# Selection by band gap among crystals that contain beryllium

The band gap of 11 crystals that contain beryllium is calculated one candidate at a time, with PBEsol+D3 in GPAW 26.7.0, until one comes within 0.100 eV of 7.143 eV. The crystal structures were relaxed beforehand with r2SCAN, a different method from the one used for these values.

The table below lists each candidate together with its mean atomic mass, which is already known.

| candidate | structure | mean atomic mass (u) |
|---|---|---|
| Be2InCuS4 | I-42m | 40.6 |
| BeCd4Te3Se2 | Cm | 99.9 |
| BeO | P4_2/mnm | 12.5 |
| BeCdSnPbAs4 | I-4 | 93.4 |
| BeCdSn2As4 | I-42m | 82.3 |
| Zn3BeS4 | P3m1 | 41.7 |
| BeSn2PbAs4 | I-4 | 94.2 |
| BeCd5Te4Se2 | P3m1 | 103.3 |
| BeHgSn2As4 | I-4 | 93.3 |
| ZnBeS2 | R3m | 34.6 |
| MgBeHgS3 | P3m1 | 55.0 |

The choice was guided by a trend found in earlier results for crystals that contain beryllium: where the mean atomic mass is higher, the band gap is mostly smaller.

Starting with BeCdSn2As4, the calculated value is 0.000 eV. The value falls short of the target. The next candidate therefore has a lower mean atomic mass: BeO, at 12.5 u, which gives 7.156 eV. Its value lies within the tolerance, and it is thus the crystal sought.